## Searching crystals that contain arsenic for a chosen bulk modulus

Among 11 crystals that contain arsenic, we look for one whose bulk modulus is 75.9 GPa, give or take 3.0 GPa, using PBE+D3(BJ) in VASP 6.6.1 to calculate one candidate after another. Earlier calculations give the formation energy of each candidate, as listed below.

```
candidate     structure  formation energy (eV/atom)
PtAs2             P-3m1                     −0.1974
AlGa2B3As3N3      P-62m                      0.0567
MgZnAsI            P3m1                     −0.5219
ZnCdAsI            P3m1                     −0.3120
AsI3              P-31m                     −0.5178
Sb2AsPO8             Pm                     −1.6142
SbAsI6               R3                     −0.5935
HfTiAs2Br2           Pm                     −0.8783
As2Te2Se            R3m                     −0.0400
Al4Sb3As          P-43m                     −0.1392
ZrAsBr             P3m1                     −1.0047
```

Among crystals that contain arsenic, a higher formation energy has mostly gone with a higher bulk modulus in earlier results, and the search uses this to pick candidates. The search starts with AsI3, whose bulk modulus turns out to be 12.9 GPa. That is too low, so the next candidate should have a higher formation energy: AlGa2B3As3N3, at 0.0567 eV/atom. It gives 76.8 GPa. That is close enough to the target to end the search, after two runs, with this crystal.